The search covers 14 crystals of space group I-42d, of which one with a band gap of 1.063 eV, to within 0.100 eV, is required. Each candidate is calculated individually with PBEsol in VASP. Previous calculations supply the following values of the formation energy for the candidates.

```json
[
  {"candidate": "SiSnAs2", "formation energy (eV/atom)": 0.0913},
  {"candidate": "GaInP2", "formation energy (eV/atom)": -0.2960},
  {"candidate": "ScCuSe2", "formation energy (eV/atom)": -0.9370},
  {"candidate": "Ga2GeS", "formation energy (eV/atom)": -0.3026},
  {"candidate": "CdSnBi2", "formation energy (eV/atom)": 0.1128},
  {"candidate": "LiAlS2", "formation energy (eV/atom)": -1.2845},
  {"candidate": "MgGeSb2", "formation energy (eV/atom)": -0.0319},
  {"candidate": "ScAgS2", "formation energy (eV/atom)": -1.1039},
  {"candidate": "La4Sn2Pb", "formation energy (eV/atom)": -0.7432},
  {"candidate": "Be2SeS", "formation energy (eV/atom)": -0.9416},
  {"candidate": "Si2BP", "formation energy (eV/atom)": -0.1797},
  {"candidate": "Zr2SiN4", "formation energy (eV/atom)": -1.4574},
  {"candidate": "CdPbAs2", "formation energy (eV/atom)": 0.0736},
  {"candidate": "LiInS2", "formation energy (eV/atom)": -0.9454}
]
```

Earlier results for crystals of space group I-42d show that those with a higher formation energy mostly have a smaller band gap, and this guides the choice of candidates.

ScAgS2 is calculated first and gives 1.625 eV. This result is too high, so a crystal with a higher formation energy is taken next: La4Sn2Pb, with a formation energy of -0.7432 eV/atom. It gives 0.000 eV. On a linear estimate, the target should be met at a formation energy near -0.9792 eV/atom. LiInS2, with a formation energy of -0.9454 eV/atom, is the nearest of the remaining crystals and gives 2.182 eV. The last two results, joined by a straight line, point to a formation energy of about -0.8417 eV/atom. This is best matched among the remaining candidates by ScCuSe2 (-0.9370 eV/atom), for which the value is 1.072 eV. With this value, the crystal meets the target of 1.063 eV and the search is complete after four runs.